The task is to find which of 11 crystals that contain aluminium has a formation energy of -0.32 eV/atom, within 0.03 eV/atom. We shall calculate the formation energy with vdW-DF-C09 in SIESTA, taking one candidate after another.

Earlier calculations give the mean nearest-neighbour distance for every candidate, as shown here.

```
candidate     structure  mean nearest-neighbour distance (Å)
Al3NiPtRh          P3m1                                2.542
La2Al4Cu3Ag3       Amm2                                2.707
TiAl2Bi3O9       P4/mmm                                2.053
AlWN2             P-3m1                                2.068
AlGa3As2P2           Cm                                2.404
YAl3P3N              Cm                                2.188
Hf5AlSiC3           R3m                                2.384
Al2Cu            P4/mmm                                2.512
La2Al4Ni3Ag3       Amm2                                2.631
Ta3AlCo6Ir2          Cm                                2.413
AlGaIn3N5            Cm                                2.000
```

Among crystals that contain aluminium, a larger mean nearest-neighbour distance has mostly gone with a higher formation energy in earlier results, and this helps us decide what to try next.

Our first calculation is for Hf5AlSiC3, and it gives -0.90 eV/atom.

That is too low, so we pick a crystal with a larger mean nearest-neighbour distance: Al3NiPtRh, whose mean nearest-neighbour distance is 2.542 Å. It gives -0.84 eV/atom.

That falls short of the target, so we choose a candidate with a larger mean nearest-neighbour distance, namely La2Al4Cu3Ag3 at 2.707 Å. The calculation gives -0.33 eV/atom.

That falls within the tolerance, so the search among the crystals is complete.